Finding the share of Zr replaced by Pt at which ZrS2 (CdI2 type) reaches a wanted volume per atom

For ZrS2 (CdI2 type), we ask which share of Zr replaced by Pt gives a volume per atom of 22.1 Å³, with a tolerance of 0.2 Å³, and answer it with sX-LDA runs in VASP. Runs can be performed at 0, 33.3, 66.7 and 100 %, but not at any intermediate setting.

A first run at 100 % gives 17.8 Å³. A value that is too low at an end setting leaves only one direction open. Moving that way, we try 33.3 % next and find 21.5 Å³. We moved in the right direction but fell short, and try 0 % next. It gives 22.1 Å³. This lies within the tolerance, which completes the search.